Selection of a crystal from crystals that contain boron for a set formation energy

A search was made among 11 crystals that contain boron for a formation energy of 0.3831 eV/atom, within 0.0500 eV/atom, with each candidate calculated in turn using PBE+D3(BJ) in Quantum ESPRESSO 7.5.

Previously calculated values of the mean nearest-neighbour distance for the candidates were as follows.

```
candidate	structure	mean nearest-neighbour distance (Å)
B6AsN5	Amm2	1.491
Al3B5N8	Pm	1.528
AlB5P3N3	C2	1.605
AlB3As4	Imm2	2.012
AlBN2	P-6m2	1.657
AlBP2	P-3m1	2.090
Al3B3SbP2N3	P-62m	1.853
InB3P2N2	P2_1/m	1.725
InB3PN3	Pmm2	1.584
AlB3N4	Imm2	1.499
AlBSb2	P-3m1	2.287
```

The choice of candidates was guided by earlier results for crystals that contain boron, in which the formation energy was mostly higher where the mean nearest-neighbour distance was larger.

The first candidate was InB3P2N2, whose formation energy came out as 0.0406 eV/atom. To raise the result, a candidate with a larger mean nearest-neighbour distance was selected, namely Al3B3SbP2N3 (1.853 Å). It gave -0.2441 eV/atom. The result for Al3B3SbP2N3 moved away from the target, contrary to the rule of thumb, which showed that the mean nearest-neighbour distance was not the only factor. As the value fell short of the target, the next candidate was AlBSb2, whose mean nearest-neighbour distance was larger at 2.287 Å. The result was 0.3700 eV/atom. This result identified the crystal that had been sought, after three runs.